Selection of a crystal with a given formation energy from a set of crystals that contain gallium

Which of 16 crystals that contain gallium has a formation energy of -2.55 eV/atom, to within 0.06 eV/atom, is determined by calculating one candidate after another with PBE in VASP 6.6.1.

The mean atomic mass of each candidate is already known and is listed in the following table.

| candidate | structure | mean atomic mass (u) |
|---|---|---|
| YGa2Fe6Ge4 | Cmcm | 65.69 |
| GaInAsN | Pm | 68.37 |
| AlGa5P6 | P31m | 46.79 |
| AlGaBi2 | P3m1 | 128.67 |
| Y2Sc4GaN7 | R3m | 37.53 |
| Lu4Ga12Ni | Im-3m | 93.84 |
| AlGaIn2P4 | Pm | 56.28 |
| GaCoSn2 | Cmce | 91.52 |
| AlGaCu2S4 | I-4 | 44.00 |
| Al4Ga2Fe | Cmcm | 43.32 |
| CsRbGa2S4 | C2 | 60.76 |
| Al5GaWO12 | P1 | 30.55 |
| AlGa2BSb4 | Pm | 83.03 |
| Al2GaSb2As | Pm | 73.69 |
| GaHO2 | Pnnm | 25.68 |
| Ga2In2Bi3As | R3m | 133.87 |

In earlier results for crystals that contain gallium, the mean atomic mass and the formation energy mostly increase together. This relation, limited to crystals that contain gallium, served as a guide in the search.

Starting with Ga2In2Bi3As, a value of -0.03 eV/atom is obtained. A crystal with a lower mean atomic mass is required because the result lies above the target. Al5GaWO12, with a mean atomic mass of 30.55 u, is calculated next and gives -2.56 eV/atom. As this value lies within the tolerance of the target, the search among the crystals was concluded with this candidate.